**Selecting from crystals that contain zirconium by density**

The aim is to find which of 13 crystals that contain zirconium has a density of 4.016 g/cm³, to within 0.300 g/cm³. The density is calculated for one candidate at a time with PBE in VASP.

The table below gives the known mean atomic mass of every candidate.

\begin{tabular}{lr}
\hline
candidate & mean atomic mass (u) \\
\hline
ZrGeS3O (Amm2) & 46.0 \\
ZrTaAl2 (P4/mmm) & 81.5 \\
ZrHf2TiS8 (C222) & 62.7 \\
ZrCrRu2 (P4/mmm) & 86.3 \\
ZrWN (P3m1) & 96.4 \\
ZrHf2CN2 (P3m1) & 81.4 \\
LiZrNbAg (Pmm2) & 74.7 \\
Zr2TiNbSi4 (Pm) & 54.4 \\
Zr3Hf2Ti3Si8 (Pmm2) & 62.4 \\
ZrNiF6 (Fm-3m) & 33.0 \\
ZrHf3C4 (R-3m) & 84.3 \\
ZrHf2Ti2N5 (Cm) & 61.4 \\
ZrNb (P2\_1/m) & 92.1 \\
\hline
\end{tabular}

Among crystals that contain zirconium, a higher mean atomic mass has mostly gone with a higher density in earlier results. The search uses this to pick the next candidate.

1. The search starts with ZrHf2CN2, which gives 11.115 g/cm³.
2. The value is above the target. The next candidate has a lower mean atomic mass: ZrNiF6, at 33.0 u, which gives 3.331 g/cm³.
3. Since this lies below the target, the next candidate is ZrGeS3O, with a higher mean atomic mass of 46.0 u. It gives 4.027 g/cm³.

This is the crystal being sought, so the search ends here.